From a set of 12 crystals that contain selenium, a crystal with a minimum direct gap of 0.59 eV, within 0.06 eV, is to be found by successive r2SCAN+rVV10 calculations with VASP 6.6.1. The crystal structures were not relaxed in these calculations but taken from a prior relaxation with r2SCAN. The candidates are listed below together with their known mean atomic masses.

| candidate | mean atomic mass (u) |
|---|---|
| Zn3Cd2SeS4 (R3m) | 62.82 |
| PbSe (rock salt) | 143.09 |
| ScCu3Se3 (R-3) | 67.50 |
| Ge2SeS (P4/nmm) | 64.07 |
| Bi5Sb3Se12 (Pm) | 117.89 |
| MgHgSe2 (P6_3mc) | 95.71 |
| GeSnSeS (R3m) | 75.59 |
| Ca5SeS4 (C2/m) | 40.76 |
| ZnIn4CdSe8 (C2) | 90.63 |
| CsTaSe3 (P6_3mc) | 110.15 |
| Al4SeC2S (I-4) | 30.37 |
| Nb2Pd3Se8 (Pbam) | 87.45 |

Candidates are selected on the basis that, for crystals that contain selenium, earlier results mostly link a higher mean atomic mass with a smaller minimum direct gap. Calculation of the first candidate, ScCu3Se3, gives 1.10 eV. The result lies above the target, and the next candidate is therefore Nb2Pd3Se8, whose mean atomic mass is higher at 87.45 u. A value of 0.77 eV is obtained. The target is estimated at a mean atomic mass of about 98.33 u by a straight line through the last two points, and MgHgSe2, with 95.71 u, is the closest remaining choice. It gives 0.61 eV. With this value, the target of 0.59 eV is reached, and this crystal was taken as the answer after three runs.